We want to find the biaxial strain in the (110) plane at which ZrO2 (P4_2/nmc) has a strain normal to the plane of 0.7 %, to within 0.1 %. The calculations use PBE in CP2K. Calculations can be done at -3, -1.5, +1.5 and +3 % and at no other settings.

At +1.5 %, the first result is −0.6 %. We are too low at the moment. Recall that a crystal that is stretched in a plane usually gets thinner across it. Following that, we try −1.5 % next, which gives 0.7 %. This lands close enough to 0.7 %, and we stop.